# Which of the crystals of space group Fmm2 has the wanted density

Which of these 13 crystals of space group Fmm2 has a density of 3.34 g/cm³, within 0.10 g/cm³? The density is calculated with r2SCAN+rVV10 in the unnamed plane-wave code, one candidate at a time. The table below gives the known mean atomic mass for each candidate.

\begin{tabular}{lr}
\hline
candidate & mean atomic mass (u) \\
\hline
InB2Sb3 & 83.62 \\
Cs4AgAu3O4 & 107.87 \\
BP & 20.89 \\
BN & 12.41 \\
AlP2N3 & 21.83 \\
AlB2N3 & 15.10 \\
Zr2TiSnN4Cl4 & 45.57 \\
InB2N3 & 29.74 \\
GaB2N3 & 22.23 \\
BAs & 42.87 \\
CdCu2SnTe2S2 & 84.69 \\
ScB2N3 & 18.10 \\
MnCrAl2Cl4O4 & 30.56 \\
\hline
\end{tabular}

As a guide, earlier results show that crystals of space group Fmm2 with a higher mean atomic mass mostly have a higher density.

The first candidate is BAs, and its density comes out as 3.76 g/cm³. Too high. Moving to a lower mean atomic mass, the next choice is MnCrAl2Cl4O4 (30.56 u), which yields 3.31 g/cm³. The result falls within the tolerance, so this crystal is the answer and no more candidates need checking.